**Searching crystals of space group Cm for a target effective electron mass**

This section identifies which of 11 crystals of space group Cm has an effective electron mass of 0.662 mₑ, within 0.020 mₑ. We calculated candidates one by one with PBE in VASP 6.6.1. For each candidate, the band gap is known from earlier calculations, as shown in the following table.

| candidate | band gap (eV) |
|---|---|
| Cs2Na2Sb2O5 | 2.721 |
| Ag10P2S8I3Cl | 1.206 |
| MgZn2GeO4 | 1.773 |
| MnCdS2 | 1.224 |
| Mg2ZnCd2Hg3Te8 | 0.383 |
| Al5Ga3Sb2As6 | 0.564 |
| Ga6As5P | 0.369 |
| Mg2HgO3 | 0.602 |
| AlGa3S6 | 1.135 |
| Na4SiGeS4O2 | 2.558 |
| ScAlGa6In4N12 | 0.630 |

The choice of candidates followed a trend from earlier results for crystals of space group Cm. In these, the band gap and the effective electron mass mostly rise together.

The first candidate is Cs2Na2Sb2O5. Its effective electron mass is 0.889 mₑ. The result exceeds the target. MgZn2GeO4, with its smaller band gap of 1.773 eV, gives 0.663 mₑ. The search ends with MgZn2GeO4, which gives 0.663 mₑ, after two runs.